Here the task is to find the biaxial strain in the (10-10) plane that brings the density of Al2PN (P3m1) to 2.803 g/cm³, with a tolerance of 0.004 g/cm³. The runs are done with r2SCAN in VASP. My calculations are limited to the following settings: -2.25, -1.5, -0.75 and 0 %.

At 0 % I obtain 2.748 g/cm³.

So far the result is too low, and I know that stretching a crystal usually lowers its density. That points me to -1.5 %. It gives 2.804 g/cm³. That meets the target 2.803 g/cm³ within the tolerance, and I stop.